**Searching crystals of space group P3m1 for a chosen mean nearest-neighbour distance**

Which of 10 crystals of space group P3m1 has a mean nearest-neighbour distance of 2.598 Å, within 0.020 Å? The mean nearest-neighbour distance is calculated with PBE in GPAW, one candidate at a time. The mean atomic mass of each candidate is known in advance, as the table shows:

| candidate | mean atomic mass (u) |
|---|---|
| Nb3Al2WC2 | 68 |
| NiCu | 61 |
| CuAgCl2 | 61 |
| Ba2Zr2TiPbO9 | 57 |
| Zn2Cd3HgS6 | 72 |
| Ag3Au7Sn2Bi3 | 171 |
| In3AsP2 | 80 |
| ZrHfTiN3 | 60 |
| Mg2HgAsP | 71 |
| TiSiC2 | 25 |

Past calculations on crystals of space group P3m1 point to a trend. A higher mean atomic mass mostly comes with a larger mean nearest-neighbour distance. This guides the choice of candidates.

We start with Nb3Al2WC2. The calculation gives 2.330 Å.

That is too low, so the next candidate should have a higher mean atomic mass. The choice is In3AsP2, whose mean atomic mass is 80 u. It gives 2.590 Å.

It lies within the tolerance, so this is the crystal that was sought. The search took two runs.